Goal of this workflow: among 16 crystals of four elements, find one whose formation energy is within 0.1000 eV/atom of -2.9425 eV/atom. The candidates are calculated one at a time in VASP 6.6.1 at the PBEsol level.

From earlier calculations, the volume per atom of every candidate is already known:

| candidate | volume per atom (Å³) |
|---|---|
| HfTiMoSi6 (P2) | 14.25 |
| GaIn4As4P (Imm2) | 26.49 |
| Ca3HfMoO7 (I4mm) | 13.07 |
| Al2InBSb4 (P3m1) | 27.64 |
| HfNb2MnP2 (Pmn2_1) | 14.77 |
| ZrHfTa2O8 (I-4) | 10.78 |
| GeSnSb2Te5 (Cm) | 31.06 |
| Mg3Hg3Se4S2 (Cm) | 26.33 |
| Ni3PdSi2Ge2 (Pm) | 13.19 |
| CaLiAgS2 (I-4m2) | 21.43 |
| CdGeCS (Pmm2) | 17.61 |
| Fe2BiAsO6 (R3) | 11.69 |
| ZnInCdPd (P4mm) | 17.52 |
| NiPdPtSi (Pmc2_1) | 13.48 |
| KSc2AgS4 (P2/m) | 20.54 |
| LiNiRhBi (F-43m) | 14.85 |

Earlier results for crystals of four elements show that those with a larger volume per atom mostly have a higher formation energy. This guides which candidate to try next.

Our first calculation is for CdGeCS, with a result of 0.2923 eV/atom.

That is too high, so we move to a crystal with a smaller volume per atom: ZrHfTa2O8, at 10.78 Å³. It gives -2.9903 eV/atom.

That matches -2.9425 eV/atom within the tolerance, so this crystal is the one, found after two runs.